## Adjusting pressure to reach a target lattice parameter a in HfMoO5 (C2)

Calculations at the PBE level in SIESTA 5.4.2 are used here to find at which pressure the lattice parameter a of HfMoO5 (C2) equals 12.9157 Å, within 0.0100 Å. For now, the runs are limited to the settings 0, 2, 4 and 8 GPa.

The first run, at 0 GPa, gives 13.0158 Å. The value so far is too high. Because pressure usually shortens the lattice parameters, the next run uses 2 GPa, which gives 12.9633 Å. Using a straight line through the two latest results gives about 3.8 GPa, and the run at 4 GPa, the nearest setting, gives 12.9106 Å. With this result inside the tolerance, no further runs are needed.